Among 11 crystals that contain tantalum, the one with a bulk modulus of 62 GPa, within 5 GPa, was sought. The bulk modulus was calculated for one candidate at a time with CHGNet 0.3.0 in the chgnet package.

Values of the mean nearest-neighbour distance, obtained in earlier calculations, are available for all candidates and are listed below.

```
candidate          mean nearest-neighbour distance (Å)
TiTa2CrO8 (Imm2)                                1.9916
TaV3O10 (P1)                                    1.7708
TaSi2 (P6_222)                                  2.5791
LiTaO3 (R3c)                                    1.9637
Ti2TaNbO8 (C2/m)                                2.0102
TiTaO4 (I-4m2)                                  1.9962
Li2TaNbO6 (R-3)                                 2.0079
Hf2TiTaO8 (P2)                                  2.0133
Ba2TaRuO6 (Fm-3m)                               2.1984
TiTaO4 (R-3m)                                   2.1014
TaW2O8 (Cmmm)                                   1.9651
```

In the search, use was made of the tendency, seen in earlier results for crystals that contain tantalum, of a larger mean nearest-neighbour distance to go mostly with a higher bulk modulus.

1. The first candidate is TaSi2, whose bulk modulus was calculated as 144 GPa.
2. Too high a result led to the choice of a crystal with a smaller mean nearest-neighbour distance, namely Ba2TaRuO6 (2.1984 Å), which yielded 142 GPa.
3. The target having been exceeded, LiTaO3 was chosen for its smaller mean nearest-neighbour distance of 1.9637 Å. Its calculation gave 106 GPa.
4. As the value exceeded the target, TaV3O10, whose mean nearest-neighbour distance is smaller at 1.7708 Å, was calculated next and gave 63 GPa.

Since the result corresponds to the target of 62 GPa, this crystal was taken as the one sought.